Determining the pressure needed for a given lattice parameter c of Hf3Mo3C2N4 (P-3m1)

The task is to find the pressure at which Hf3Mo3C2N4 (P-3m1) has a lattice parameter c of 16.93 Å, allowing a deviation of 0.01 Å. To do so, we perform calculations with SevenNet-0 in SevenNet 0.13.0. The calculations can be carried out only at the following settings: 0, 5, 10 and 20 GPa.

To begin with, we try 0 GPa, and the result is 17.02 Å. The value so far is too high. We know that pressure usually shortens the lattice parameters, so the next setting to try is 10 GPa. It gives 16.93 Å. With this result the target is met within the tolerance. In total the search required two runs.